Which of 12 crystals that contain magnesium has a volume per atom of 25.3 Å³, within 0.6 Å³? Candidates are calculated one by one, using r2SCAN+rVV10 in VASP. The candidates and their known mean atomic masses are listed below.

```
candidate       structure  mean atomic mass (u)
Lu2MgAl           Heusler                 100.3
NaMgBO3              C2/c                  17.7
MgAu            CsCl type                 110.6
MgPbS2                R3m                  73.9
Mg2C         antifluorite                  20.2
MgI2                 R-3m                  92.7
Mg2SeS              P-4m2                  39.9
MgSnO3               P4mm                  38.2
MgGe2              rutile                  56.5
MgZn2CdSeS3            Cm                  55.3
Lu2MgGa           Heusler                 111.0
MgGeSn2N4              C2                  48.8
```

The selection draws on earlier results for crystals that contain magnesium, in which a higher mean atomic mass has mostly been accompanied by a larger volume per atom.

1. Starting with MgI2, the volume per atom comes out at 34.4 Å³.
2. The value exceeds the target. We therefore moved to MgGeSn2N4, whose mean atomic mass is lower at 48.8 u, and obtained 14.5 Å³.
3. The straight line through the two latest results meets the target at a mean atomic mass of about 72.6 u. Among the remaining crystals MgPbS2, with 73.9 u, is closest, and its result is 27.8 Å³.
4. Since the value is too high, the search moves to a lower mean atomic mass and takes MgGe2 (56.5 u), which yields 25.1 Å³.

That matches the target of 25.3 Å³, so this is the crystal being looked for.